Looking through crystals that contain boron for a set value of minimum direct gap

We are looking for a crystal with a minimum direct gap of 1.985 eV, give or take 0.200 eV, among 11 crystals that contain boron. Each candidate is calculated in turn with r2SCAN+D3(BJ), using VASP 6.6.1. Values of volume per atom already calculated for the candidates:

| candidate | volume per atom (Å³) |
|---|---|
| AlB7Sb8 (Pmm2) | 24.240 |
| AlB2N3 (P-3m1) | 11.048 |
| B6AsN5 (P-6m2) | 10.646 |
| LiGeBO4 (I-4) | 9.962 |
| AlB5N6 (P-62m) | 9.469 |
| AlB6N7 (Fmm2) | 9.372 |
| InB3As2N2 (Imm2) | 15.735 |
| AlB3P4 (Pmm2) | 17.935 |
| Al3B3PN5 (Cm) | 12.147 |
| ScBN2 (R3) | 11.651 |
| BTe (P-3m1) | 21.049 |

Earlier results for crystals that contain boron show that those with a larger volume per atom mostly have a smaller minimum direct gap, which guides the choice here.

1. Starting with AlB5N6: 4.468 eV.
2. As the result is above the target, the next candidate should have a larger volume per atom. InB3As2N2, at 15.735 Å³, comes out at 1.244 eV.
3. The value falls short, so we pick Al3B3PN5, with a smaller volume per atom of 12.147 Å³. Result: 2.042 eV.

This is the crystal we were looking for, so the search stops here.